Among 9 crystals that contain lead, which has a maximum zone-centre phonon frequency without LO shift of 142.98 cm⁻¹, within 20.00 cm⁻¹? We calculate the maximum zone-centre phonon frequency without LO shift for one candidate after another with SevenNet-l3i5 in SevenNet 0.13.0.

The table lists the volume per atom of every candidate, taken from earlier calculations.

```
candidate           volume per atom (Å³)
BaSrSnPbO6 (I-4)                   15.10
HfPbO2F2 (R3m)                     14.23
Al2PbC2 (P-3m1)                    14.79
LaRu3Pb2 (P6/mmm)                  21.51
RuPbSO3 (Amm2)                     15.43
SrCaHfPbO6 (F-43m)                 14.69
Sc2NbPbO6 (R32)                    13.34
Sr2GePbO6 (Fm-3m)                  13.54
Ir6GePb (P-6m2)                    15.64
```

The choice is guided by a trend seen in earlier results for crystals that contain lead: a larger volume per atom mostly comes with a lower maximum zone-centre phonon frequency without LO shift.

Start with Sc2NbPbO6. The result is 655.21 cm⁻¹. The result exceeds the target. We therefore choose Ir6GePb, whose volume per atom is larger (15.64 Å³), and obtain 156.71 cm⁻¹. This crystal is the one sought, and the search ends.